# Search among crystals that contain silicon for a target density

Here, 10 crystals that contain silicon are candidates, and the task is to find one whose density is 3.68 g/cm³, within 0.20 g/cm³. Density is calculated for each in turn with PBE+D3(BJ) in VASP 6.6.1. Each candidate's mean atomic mass is known beforehand and shown in the table below.

\begin{tabular}{lr}
\hline
candidate & mean atomic mass (u) \\
\hline
MoSi2 (P6\_222) & 50.7 \\
SiSe2 (Ibam) & 62.0 \\
WSi2 (P6\_222) & 80.0 \\
KYSi4 (P4/mmm) & 40.1 \\
RbSr2Si4 (P4/mmm) & 53.3 \\
Ni3Si (Cu3Au type) & 51.0 \\
BaSi2 (CdI2 type) & 64.5 \\
CuSi12 (P-62m) & 30.8 \\
SiC (zinc blende) & 20.0 \\
CdSiP2 (I-42d) & 50.6 \\
\hline
\end{tabular}

For crystals that contain silicon, earlier results indicate that the density is mostly higher where the mean atomic mass is higher, which informs the choice of candidate.

1. First, BaSi2 is calculated, giving 4.34 g/cm³.
2. SiSe2 follows, as its mean atomic mass of 62.0 u is lower and the last result was too high. The result is 3.81 g/cm³.

This matches the target of 3.68 g/cm³ within the tolerance, and after two runs the crystal sought has been found.